This section asks which pressure gives NbBiC2 (P6_3mc) a density of 7.28 g/cm³, within 0.02 g/cm³, and answers it with LDA calculations in VASP 6.6.1. Calculations can be done at 0, 0.5, 1 and 2 GPa and at no other setting.

At 2 GPa, the first run gives 7.63 g/cm³.
It is known that pressure raises the density. With the current value too high, the search continues at 0.5 GPa, which yields 7.39 g/cm³.
By a linear estimate from the last two runs, the target lies at about -0.19 GPa. The next run is at 0 GPa, the nearest available setting, and gives 7.29 g/cm³.
This is within the tolerance, and the search ends.